The search concerned Al2AsP (R3m): at which thickness of a film with (11-20) faces would its minimum direct gap be 0.96 eV, within 0.06 eV? It was carried out with HSE06@PBE in GPAW 26.7.0. The crystal structures had been relaxed beforehand with PBEsol. Calculations could be performed at 5.9, 9.9, 13.8 and 17.7 Å, and at these settings alone.

A first run was made at 13.8 Å. It gave 1.97 eV. As the result lay above the target and the direction was not yet known, a second run was made at 5.9 Å. This gave 0.96 eV. The result was therefore close enough to the target of 0.96 eV, and no further runs were made.